**Finding the share of Se replaced by S that gives SbSeI (Pnma) a chosen mean nearest-neighbour distance**

The task: find the share of Se replaced by S at which SbSeI (Pnma) has a mean nearest-neighbour distance of 2.7835 Å, to within 0.0050 Å. We compute with PET-MAD-S 1.6+D3(BJ) in UPET 0.3.1. Runs are possible at 0, 25, 50, 75 and 100 %, and at no other setting.

A first run at 25 % returns 2.7675 Å. This falls short of the target, and one point cannot tell the direction. A second run at 75 % gives 2.7152 Å. Through the last two results, a straight line hits the target near 10 %. At 0 %, the nearest setting we can use, we get 2.7938 Å. The search ends without a match. Settings 0 % and 25 % lie next to each other and enclose the target 2.7835 Å, yet both miss the tolerance. We report 0 % as the closest, at 2.7938 Å, and estimate by linear interpolation that the target corresponds to about 10 %.